Finding the biaxial strain in the (001) plane that gives Al2NiRu (P4/mmm) a chosen density

We want the density of Al2NiRu (P4/mmm) to come to 6.77 g/cm³, within 0.01 g/cm³, and ask which biaxial strain in the (001) plane achieves this. The answer comes from PBE calculations in GPAW. The choice is restricted to 0, +1, +2 and +3 %, since these are the only settings at which a run can be made.

The search opens with a run at 0 %, which gives 6.86 g/cm³. So far the value is too high. Physics gives a clear hint here: stretching a crystal usually lowers its density. Following that hint, we move to +2 % and obtain 6.68 g/cm³. Drawing a straight line through the last two results, we expect the target at roughly +1.0 %. We run at +1 %, the closest available setting, and obtain 6.77 g/cm³. This meets the tolerance, and no further runs are needed.